## Search among crystals of four elements for a specified band gap

Which of 14 crystals of four elements has a band gap of 0.494 eV, within 0.030 eV? The band gap is calculated with HSE06 in PySCF 2.15.1, one candidate at a time. Structural relaxation was carried out in advance with rev-vdW-DF2. For each candidate, the mean atomic mass is available in advance, as shown below.

```
candidate    structure  mean atomic mass (u)
Sn2Pb2Se3S          Pm                 115.1
GeSnSeS             Pm                  75.6
Ge3SnTeSe3          Pm                  87.6
Ge2Sn2TeSe3         Pm                  93.4
GeSnSeS         Pmc2_1                  75.6
SnPbTeSe           R3m                 133.1
Ge2SnTeSe2        P3m1                  91.6
SnPbSeS             Pm                 109.2
Ge2Sn2Se3S          Pm                  81.5
GeSnTeSe            Pm                  99.5
SnPb2TeSe2        P3m1                 136.4
Ge3SnTe2S2          Pm                  82.0
WMoTe2Se2         P3m1                 115.5
Ge3SnSe2S2          Pm                  69.8
```

Among crystals of four elements, those with a higher mean atomic mass have mostly been found to have a smaller band gap. The choice is guided accordingly.

Starting with Ge2Sn2TeSe3, the result is 0.837 eV. Too high a value calls for a higher mean atomic mass, and WMoTe2Se2, with 115.5 u, is calculated next, yielding 0.926 eV. For WMoTe2Se2, the rule of thumb fails, as the result departs from the target. Other factors besides the mean atomic mass must play a part, and the search proceeds. As the value lies above the target, SnPb2TeSe2 is selected, having a higher mean atomic mass of 136.4 u. It gives 0.439 eV. A straight line through the last two results puts the target at a mean atomic mass of about 134.0 u. Of the remaining candidates, SnPbTeSe comes nearest (133.1 u) and gives 0.503 eV. The crystal looked for is thus identified, its result matching the target of 0.494 eV.